The density of Si2GeSnO8 (P1) should come to 2.98 g/cm³, within 0.01 g/cm³. The question is which biaxial strain in the (001) plane achieves this. Runs with r2SCAN in VASP are used to find out. Only -3, -1.5, 0, +1.5 and +3 % can be used. Other settings are not available for runs.

The first run is at 0 %. It gives 3.12 g/cm³. The value so far is too high. It is known that stretching a crystal usually lowers its density. The next setting is therefore +3 %. It gives 2.98 g/cm³. This is within the tolerance. The search ends.